Using PET-OMAD-S in UPET 0.3.1, we look for the strain along [001] under uniaxial stress at which the density of ZrN (rock salt) comes to 7.34 g/cm³, with a tolerance of 0.01 g/cm³. Our runs are limited to the settings 0, +0.75, +1.5 and +2.25 %.

We begin with a run at 0 %, which gives 7.42 g/cm³. So far the result is too high. We know that stretching a crystal usually lowers its density. This points to +0.75 %, which yields 7.38 g/cm³. Drawing a straight line through the last two results, we place the target at about +1.50 %. At +1.5 %, the nearest setting we can use, the result is 7.34 g/cm³. The search stops here, with three runs in total, because this value matches 7.34 g/cm³ closely enough.